Progress on adjusting biaxial strain in the (0001) plane to bring the band gap of TiCdN2 (R-3m) to a target value

The question for TiCdN2 (R-3m) is at which biaxial strain in the (0001) plane its band gap reaches 0.752 eV, within 0.006 eV. We answer it with PBEsol calculations in ABINIT 10.8.3. The calculations can be done at -0.8, 0, +0.8 and +1.6 % and at no other settings.

The search begins at 0 %, with a result of 0.799 eV.

Too high, and with one run we do not know in which direction to change the setting. The second run, at +0.8 %, gives 0.838 eV.

A straight line through the last two runs reaches the target at about −0.96 %. The nearest setting available is −0.8 %, and it gives 0.755 eV.

That result falls inside the tolerance, and the search ends after three runs.